This entry searches 16 crystals of space group Cmmm for a longitudinal speed of sound of 6.14 km/s, within 0.10 km/s. Each candidate is calculated in turn with PBEsol in the unnamed code.

The mean atomic mass of each candidate is already known and listed below.

| candidate | mean atomic mass (u) |
|---|---|
| CrIn2TeO8 | 44.77 |
| AlW7 | 164.23 |
| V5Sn | 62.24 |
| Mo2SiGe | 73.15 |
| Al4Ni3Cu | 43.44 |
| VWSi4 | 57.85 |
| YWO4 | 56.12 |
| LaWO4 | 64.46 |
| ScWO4 | 48.80 |
| NbMo | 94.43 |
| Ta5Mo | 166.78 |
| Sr3Zr2TiO9 | 42.48 |
| MgZnO2 | 30.42 |
| Al3PtRu2 | 79.69 |
| Zr4C3O | 52.12 |
| SiGeSn2O8 | 38.84 |

Among crystals of space group Cmmm, those with a higher mean atomic mass mostly have a lower longitudinal speed of sound. The search uses this as a guide.

The search starts with LaWO4. The result is 5.65 km/s.

This is too low. A crystal with a lower mean atomic mass is next: Al4Ni3Cu, with 43.44 u. It gives 6.65 km/s.

A linear estimate from the last two results gives a mean atomic mass of about 54.16 u. The closest remaining candidate is YWO4, at 56.12 u. The result is 6.31 km/s.

A straight line through the last two results puts the target at a mean atomic mass of about 62.46 u. Of the candidates left, V5Sn comes nearest, with 62.24 u. It gives 6.20 km/s.

The crystal meets the target. No further candidates are needed.